**Searching crystals of four elements for a chosen minimum direct gap**

Which of 10 crystals of four elements has a minimum direct gap of 1.7 eV, within 0.1 eV? We calculate the minimum direct gap for one candidate at a time, with HSE03 in VASP. Before these calculations, all structures had been relaxed with PBE. The known values of the mean atomic mass are these:

| candidate | mean atomic mass (u) |
|---|---|
| KLaSn2O6 (P4/mmm) | 51 |
| LaYCr2O6 (R3) | 43 |
| Zr2HfSnO8 (P-4m2) | 51 |
| NaLiCl2O8 (Amm2) | 19 |
| Cd4Pb2TeS5 (P3m1) | 96 |
| Be2HgTe2Se (I-4m2) | 92 |
| Zr2CuSbO6 (P4/mmm) | 46 |
| La2LuYO6 (Pm) | 64 |
| La2ScAlO6 (P4/mmm) | 45 |
| ScGaInN3 (P3m1) | 45 |

For crystals of four elements, earlier results link mean atomic mass and minimum direct gap. Where the mean atomic mass is higher, the minimum direct gap is mostly smaller. This helps us pick candidates.

Our first choice is Zr2HfSnO8. The calculated minimum direct gap is 3.5 eV.

Too high. We need a higher mean atomic mass, so we take La2LuYO6 (64 u). It gives 5.4 eV.

Against the rule of thumb, La2LuYO6 takes us away from the target. The mean atomic mass is not the only factor. The search continues. To bring the value down, the next choice has a higher mean atomic mass: Cd4Pb2TeS5, with 96 u, giving 1.7 eV.

This is the crystal we want. It took three runs to find it.